## Screening crystals of three elements for a wanted minimum direct gap

The question is which of 16 crystals of three elements reaches a minimum direct gap of 7.30 eV, to within 0.09 eV. Each candidate is calculated in turn using rVV10 in VASP. Earlier calculations give the following values of mean nearest-neighbour distance for the candidates.

| candidate | mean nearest-neighbour distance (Å) |
|---|---|
| AlBN2 (C2/m) | 1.54 |
| HfTiO6 (Pm) | 1.81 |
| KGaO2 (R-3m) | 2.23 |
| HfGeN2 (R-3m) | 2.30 |
| ZnPbO2 (P4mm) | 2.14 |
| BPO4 (I-4) | 1.49 |
| LiAsO3 (R3m) | 1.73 |
| Ge7SnTe8 (Cm) | 2.89 |
| MgPbSe2 (P3m1) | 2.69 |
| PbZrO3 (P4mm) | 2.16 |
| Sn3Se2S4 (P-3m1) | 2.67 |
| WMo3Se8 (P-6m2) | 2.58 |
| Zr3SeS5 (R3) | 2.60 |
| Mo2TeS3 (P3m1) | 2.50 |
| Sn4TeS7 (P3m1) | 2.70 |
| BiTeS2 (C2) | 2.65 |

The choice was guided by earlier results for crystals of three elements, among which those with a larger mean nearest-neighbour distance mostly have a smaller minimum direct gap. The first calculation, for Sn4TeS7, gives 0.72 eV. This is too low, so a crystal with a smaller mean nearest-neighbour distance is next: BPO4, whose mean nearest-neighbour distance is 1.49 Å. It gives 7.26 eV. The search stopped here, since this crystal gives the required value within the tolerance.